The question is which of 12 sheets that contain bismuth has an ionisation energy equal to 5.151 eV to within 0.070 eV. Candidates are calculated one after another with r2SCAN+rVV10, using VASP 6.6.1. Prior to these calculations, all structures were relaxed with PBE+D3(BJ). For each candidate, the band gap from earlier calculations is as follows.

```
candidate	form	band gap (eV)
MnBi2Te4	parallel, Te over Bi	0.71
BiSbSe2I2	2 layers	1.63
MnBiSbTe4	2 layers	0.55
MnBi2Te2Se2	2 layers	1.12
BiSbBr6	3 layers	2.70
BiIO	3 layers	1.87
BiSb3Te5Se	2 layers	0.50
BiSb3Te2Se4	2 layers	0.68
Bi2Se2S	parallel, Se over S	0.75
Bi2Se3	single layer	1.25
Bi2SbAsTe5Se	single layer	0.72
BiSbI6	3 layers	2.42
```

In earlier results for sheets that contain bismuth, crystals with a larger band gap mostly also had a higher ionisation energy, and this is used to direct the search.

Starting with Bi2Se2S, the calculation yields an ionisation energy of 5.816 eV.

The value is too high. BiSb3Te5Se, with its smaller band gap of 0.50 eV, is calculated next and yields 4.861 eV.

Assuming a linear relation between the last two points gives 0.58 eV. The remaining candidate closest to this in band gap is MnBiSbTe4 (0.55 eV). Its value is 4.525 eV.

Contrary to the guiding assumption, MnBiSbTe4 gives a value further from the target. Band gap alone does not account for the result. Further candidates are calculated. To raise the result, MnBi2Te4 is chosen, whose band gap is larger (0.71 eV). Its value is 4.809 eV.

From a linear estimate, the target corresponds to a band gap near 0.90 eV. Bi2SbAsTe5Se, with 0.72 eV, is the nearest remaining choice and gives 5.190 eV.

This crystal meets the criterion, which concludes the search.